# Zn2PI (R3m): control of the lattice parameter c by variation of the pressure

The question addressed here is which pressure yields a lattice parameter c of 20.8966 Å for Zn2PI (R3m), within 0.0300 Å. It is answered by PBEsol calculations in Quantum ESPRESSO. Only the settings 0, 0.5, 1 and 1.5 GPa could be sampled in the runs.

The initial run is performed at 0 GPa and gives 21.3043 Å. It is known that pressure usually shortens the lattice parameters. With the value so far too high, 1 GPa was therefore calculated next, giving 20.8966 Å. The target value, 20.8966 Å, is thus reached within the tolerance, and the search was stopped.